### Finding a crystal with a set surface energy among films that contain gallium

Among 12 films that contain gallium, one with a surface energy of 1.0 J/m² is sought. The tolerance is 0.1 J/m². Candidates are calculated one after another with MACE-MPA-0+D3(BJ) in MACE. For each candidate, the mean nearest-neighbour distance is already known from previous calculations. The table collects these values.

```
candidate          crystal structure    film  mean nearest-neighbour distance (Å)
GaIn2Sb2As(010)                   Cm   6.7 Å                                 2.58
Al4GaP5(100)                    Imm2   3.9 Å                                 2.31
Al2GaIn2As5(010)                  Cm   4.1 Å                                 2.47
Al3GaSbAs3(010)                   Cm  10.2 Å                                 2.46
GaIn2AsP2(100)                  Imm2   8.3 Å                                 2.43
ScAl2Ga3N6(10-10)               P31m   9.7 Å                                 1.88
GaInTeS(100)                  Pmn2_1   8.2 Å                                 2.62
AlGa4P5(100)                   I-4m2   5.8 Å                                 2.32
Al2Ga2SiO8(001)                 C2/m  22.5 Å                                 1.81
Ga2O3(100)                      C2/m  11.9 Å                                 1.88
Li3AlGa2O6(010)                 C2/m   4.3 Å                                 1.90
GaInP2(11-20)                   P3m1   8.0 Å                                 2.39
```

Among films that contain gallium, a larger mean nearest-neighbour distance mostly goes with a lower surface energy. The search uses this to pick candidates.

The first candidate is GaInP2(11-20). Its surface energy comes out as 0.7 J/m².

This is below the target. The next crystal is Al4GaP5(100), whose mean nearest-neighbour distance of 2.31 Å is smaller. It gives 1.0 J/m².

The result matches the target of 1.0 J/m² within the tolerance. The search ends with this crystal.